### Which of the point defects in crystals that contain silver meets a set defect formation energy

Using Quantum ESPRESSO 7.5 with PBEsol, we calculate the defect formation energy of 12 point defects in crystals that contain silver one at a time, until one reaches -0.489 eV within 0.100 eV.

For each candidate, the maximum shift of a host atom from earlier calculations is as follows.

| candidate | crystal structure | defect | max. shift of a host atom (Å) |
|---|---|---|---|
| AgW3 | Cu3Au type | H interstitial, cell of 33 atoms | 0.052 |
| Ag2O | P4_2/nnm | O interstitial, +1.5% biaxial strain in the (001) plane, cell of 25 atoms | 0.468 |
| GaAgO2 | R-3m | Ga-on-Ag antisite, cell of 28 atoms | 0.043 |
| Ag3PO4 | P-43n | H interstitial, cell of 33 atoms | 0.280 |
| NaAgBrCl | R3m | Br-on-Ag antisite, cell of 28 atoms | 0.582 |
| Mg6AgAu | P4/mmm | Mg-on-Au antisite, cell of 32 atoms | 0.102 |
| InAgSe2 | P-4m2 | Ag-on-In antisite, cell of 32 atoms | 0.069 |
| Ag | fcc | N interstitial, cell of 28 atoms | 0.126 |
| AgAuO | Cmme | Ag vacancy, cell of 23 atoms | 0.393 |
| InAg3 | P-3m1 | In-on-Ag antisite (next to 12 Ag), cell of 36 atoms | 0.030 |
| Ag2F | CdI2 type | Ag interstitial, cell of 28 atoms | 1.545 |
| MgCdAg2 | Heusler | Mg-on-Cd antisite, cell of 32 atoms | 0.033 |

Earlier results for point defects in crystals that contain silver show that those with a larger maximum shift of a host atom mostly have a higher defect formation energy. This guides the choice of candidates.

1. A first run on the Ag vacancy in AgAuO yields 0.353 eV.
2. Above target, so we choose a smaller maximum shift of a host atom. The Ag-on-In antisite in InAgSe2 (0.069 Å) gives 1.712 eV.
3. The result of the Ag-on-In antisite in InAgSe2 moved away from the target, against the rule of thumb, so maximum shift of a host atom is not all that counts. The search continues. With the result too high, we turn to the In-on-Ag antisite in InAg3, which has a smaller maximum shift of a host atom (0.030 Å). Result: -0.431 eV.

The search is therefore over: this crystal meets -0.489 eV.